### Picking one of the crystals of space group I-42d by its band gap

We want to find, among 14 crystals of space group I-42d, one with a band gap of 2.47 eV, give or take 0.10 eV. I calculate the band gap with WC in SIESTA 5.4.2 for one candidate after the other.

Earlier calculations give the volume per atom for every candidate, as follows:

| candidate | volume per atom (Å³) |
|---|---|
| CdSnSb2 | 34.858 |
| TlCuSe2 | 26.033 |
| La4Sn2Pb | 32.961 |
| Ge2SiN4 | 10.888 |
| MgSnAs2 | 28.137 |
| ZnSnSb2 | 31.906 |
| CdCN2 | 16.752 |
| ZnGeN2 | 11.451 |
| MgGeN2 | 12.057 |
| GaCuSe2 | 22.151 |
| ZnSnAs2 | 25.384 |
| CaGeN2 | 13.121 |
| CuInS2 | 21.172 |
| AlAgTe2 | 30.055 |

Among crystals of space group I-42d, a larger volume per atom has mostly gone with a smaller band gap in earlier results. That helped decide which candidate to try.

First came TlCuSe2. Its band gap came out at 0.00 eV. The value is too low, so the next choice was Ge2SiN4, whose volume per atom is smaller at 10.888 Å³. It came out at 2.43 eV. Since that is close enough to 2.47 eV, this crystal is the one the search was meant to find, and the search ends after two runs.